Find the pressure at which KLiSe (P4/nmm) has a lattice parameter c of 6.977 Å, within 0.020 Å. The runs use SCAN in VASP. The search is restricted to 0, 1.5, 3 and 4.5 GPa, since no other settings can be run.

At 4.5 GPa, the first run gives 6.893 Å.
With the value too low and given that pressure usually shortens the lattice parameters, the search moves to 1.5 GPa. Result: 7.082 Å.
Drawing a straight line through the last two points puts the target near 3.2 GPa. We run the nearest setting, 3 GPa, and get 6.976 Å.
Close enough to 6.977 Å, within the tolerance. Done.